Search among crystals of space group P-6m2 that contain oxygen for a specified density of states near the Fermi level

The task is to find, among 15 crystals of space group P-6m2 that contain oxygen, one whose density of states near the Fermi level equals 0.120 states/eV per atom within 0.030 states/eV per atom. Each candidate is calculated in turn with VASP 6.6.1 at the rev-vdW-DF2 level. In the following table, the mean nearest-neighbour distance known from earlier calculations is shown for each candidate.

| candidate | mean nearest-neighbour distance (Å) |
|---|---|
| Ti2SeSO | 2.305 |
| Ga2CuSiO6 | 1.816 |
| Ni2SeSO | 2.213 |
| WTeO | 2.430 |
| ZnGa2GeO6 | 1.893 |
| TaWO4 | 2.066 |
| TaMoO4 | 2.060 |
| CdSiO2 | 1.886 |
| Co2SeSO | 2.183 |
| Fe2SeSO | 2.196 |
| Ga2CdSiO6 | 1.883 |
| Mn2SeSO | 2.237 |
| ZnSnO2 | 2.045 |
| Ga2SeSO | 2.319 |
| HfZnGa2O6 | 1.985 |

For crystals of space group P-6m2 that contain oxygen, a higher density of states near the Fermi level has mostly been found together with a larger mean nearest-neighbour distance in earlier results, and candidates are chosen on this basis.

The first candidate is TaWO4, and its density of states near the Fermi level comes out as 0.491 states/eV per atom.

As the value lies above the target, Ga2CdSiO6 is selected, having a smaller mean nearest-neighbour distance of 1.883 Å. It gives 0.069 states/eV per atom.

A straight line through the last two results puts the target at a mean nearest-neighbour distance of about 1.905 Å. Of the candidates left, ZnGa2GeO6 comes nearest, at 1.893 Å. It gives 0.076 states/eV per atom.

As the value lies below the target, HfZnGa2O6 is selected, having a larger mean nearest-neighbour distance of 1.985 Å. It gives 0.111 states/eV per atom.

The crystal looked for is thus identified, its result matching the target of 0.120 states/eV per atom.